## Finding the biaxial strain in the (10-10) plane that gives SiC (wurtzite) the wanted phonon-limited electron mobility at 300 K normal to the strained plane

Using PBEsol in Quantum ESPRESSO 7.5, I vary the biaxial strain in the (10-10) plane until the phonon-limited electron mobility at 300 K normal to the strained plane of SiC (wurtzite) is 1345 cm²/(V s) to within 3 cm²/(V s). For the mobility, the bands were fitted to HSE06 in VASP, and the electron–phonon couplings come from a GGA in Quantum ESPRESSO. My runs have to be done at one of -1, -0.5, 0, +0.5 and +1 %.

Run 1 at 0 %: 1294 cm²/(V s). That is too low, and one run does not tell me which way to go, so I made a second run at +0.5 %. It gives 1293 cm²/(V s). The last step went the wrong way, so I went to −1 %, on the other side. It gives 1347 cm²/(V s). Close enough to 1345 cm²/(V s). Search done. Interpolated between the runs, the setting for exactly 1345 cm²/(V s) is about −0.962 %.